Here the question is which of 9 crystals that contain potassium gives a minimum direct gap of 1.65 eV. A deviation of 0.20 eV is allowed. The minimum direct gap is calculated candidate by candidate, using PBEsol in VASP 6.6.1.

For each candidate, the mean nearest-neighbour distance has already been calculated. The values are collected below.

| candidate | mean nearest-neighbour distance (Å) |
|---|---|
| RbKAl2F8 (Cmmm) | 1.979 |
| KSbF6 (P4_2/mcm) | 1.995 |
| K4AsF (R-3m) | 2.878 |
| KLiH2Se2 (P-4m2) | 2.012 |
| KZn2BO3F2 (R32) | 1.772 |
| KLiZnTe2 (I-4m2) | 2.904 |
| KC (Immm) | 2.119 |
| RbKO (P4/nmm) | 2.556 |
| KSr2AsI2 (P-6m2) | 3.281 |

For crystals that contain potassium, earlier results link two properties. When the mean nearest-neighbour distance is larger, the minimum direct gap is mostly smaller. The search follows this trend.

The first calculation is for KSr2AsI2. It gives a minimum direct gap of 0.98 eV. Too low. The next candidate needs a smaller mean nearest-neighbour distance. That is KLiZnTe2, at 2.904 Å. Its result is 1.59 eV. That is close enough to 1.65 eV. So this crystal is the answer. It took two runs.